This search looks among 13 crystals of three elements for a band gap of 5.8 eV, within 0.2 eV, calculating one candidate at a time with PBEsol+U in VASP 6.6.1. Structures used here come from an earlier relaxation with PBE. The mean atomic mass of each candidate is already known and is listed below.

```
candidate         structure  mean atomic mass (u)
YAlO3      cubic perovskite                    33
K2NiF4               I4/mmm                    30
GdAl7Au3               R-3c                    85
TiSi3O8                C2/m                    22
LiAgF2               P4/mmm                    38
MgTiO3                  R-3                    24
YNbO4                  Cmmm                    41
InCu3O2                Pmma                    56
MgZn3S4                R-3m                    44
AlBO3                  R-3c                    17
HfTi3O8                P2/m                    38
LaOs4Sb12              Im-3                   139
TiSiO4                   C2                    23
```

In earlier results for crystals of three elements, crystals with a higher mean atomic mass mostly show a smaller band gap, and the candidates are chosen accordingly.

First, LaOs4Sb12 is calculated, giving 0.0 eV.

Since the result is too low, MgZn3S4 is chosen for its lower mean atomic mass (44 u). It gives 0.5 eV.

AlBO3 follows, as its mean atomic mass of 17 u is lower and the last result was too low. The result is 5.7 eV.

The search is complete, since this crystal's result is within the tolerance.